## Target band gap in crystals of 5 elements

Target: a band gap of 1.386 eV, within 0.090 eV. Candidates: 10 crystals of 5 elements. Method: rev-vdW-DF2 in VASP, one candidate at a time. The structures used here come from an earlier relaxation with PBE.

Candidates and their known mean atomic mass:

| candidate | structure | mean atomic mass (u) |
|---|---|---|
| NbCrW2AsP | Pm | 103 |
| NbCrW2AsP | P4mm | 103 |
| ZrTiTa2Si3Ge | Pm | 82 |
| CsRbSnBr2Cl4 | I-4m2 | 71 |
| Ca2Mg2CdCuS6 | P31m | 41 |
| BaSrZrTiO6 | Pm | 46 |
| CsRbSnBrCl5 | Imm2 | 66 |
| Li2MgPbP2O8 | P-3 | 31 |
| YSc2Al2InN6 | C2 | 36 |
| Mn3Co3SbAsP | P-6 | 63 |

Among crystals of 5 elements, a higher mean atomic mass mostly goes with a smaller band gap. Earlier results show this, and the search uses it.

First candidate: Li2MgPbP2O8. Result: 4.787 eV. Too high. We pick a candidate with a higher mean atomic mass, ZrTiTa2Si3Ge (82 u). The result is 0.000 eV. A straight line through the last two results points to a mean atomic mass of about 67 u. So CsRbSnBrCl5, with 66 u, is next. This gives 2.100 eV. A straight line through the last two results puts the target at a mean atomic mass of about 71 u. Among those left, CsRbSnBr2Cl4 comes nearest (71 u). It gives 1.907 eV. The search ends without a match. Based on the results so far and the search rule, the wanted crystal should have a mean atomic mass between 71 u and 82 u. No untried candidate has a mean atomic mass in that range. The closest result was for CsRbSnBr2Cl4, with 1.907 eV.